This search went through 10 crystals of space group R-3 to find one with a band gap of 2.11 eV, within 0.20 eV, with the band gap obtained for each candidate in turn from revPBE calculations in GPAW 26.7.0. All structures used here had first been relaxed with PBE.

For all candidates, the mean atomic mass was available in advance, as listed in the following table.

| candidate | mean atomic mass (u) |
|---|---|
| TaCd2BiO6 | 71.1 |
| BaSnF6 | 46.3 |
| VCrTe3 | 97.1 |
| BePdF6 | 28.7 |
| CaSnF6 | 34.1 |
| V3CrTe6 | 97.0 |
| VCr3Te6 | 97.3 |
| Ba2TaBiO6 | 76.1 |
| La3YO6 | 60.2 |
| AlGa3O6 | 33.2 |

Among crystals of space group R-3, earlier results indicated that the band gap was mostly smaller where the mean atomic mass was higher. The search was guided by this. The search began with VCrTe3. Its band gap was calculated as 0.00 eV. Since the value was too low, the next candidate had a lower mean atomic mass. This was TaCd2BiO6, with a mean atomic mass of 71.1 u, and it gave 2.03 eV. That result matched 2.11 eV within the tolerance, so the search stopped after two runs.